# MgPbSeS (P-6m2): adjusting biaxial strain in the (0001) plane to reach a given minimum direct gap

I ask at which biaxial strain in the (0001) plane the minimum direct gap of MgPbSeS (P-6m2) reaches 0.968 eV, within 0.010 eV, and answer it with PBEsol calculations in FLEUR MaX-R8.1. I can only run calculations at the following settings: -0.8, 0, +0.8 and +1.6 %.

The first run, at 0 %, gives 0.883 eV. The value is below the target. A single run does not tell me the direction, so I try -0.8 % next and get 0.971 eV. The result falls inside the tolerance, and I stop the search at this point. The runs, interpolated, place the exact value 0.968 eV near -0.773 %.